At what biaxial strain in the (001) plane does the volume per atom of YScGaN3 (Cm) come to 12.278 Å³, give or take 0.030 Å³? This search answers the question with PBEsol calculations run in VASP. Runs are available at 0, +1.5, +3 and +4.5 % and at no other settings.

A first calculation at 0 % returns 11.846 Å³. The value obtained so far is too low. Since stretching a crystal usually gives it more volume, the next run uses +3 %, which gives 12.283 Å³. That is within the tolerance, and the search stops here, after two runs in total.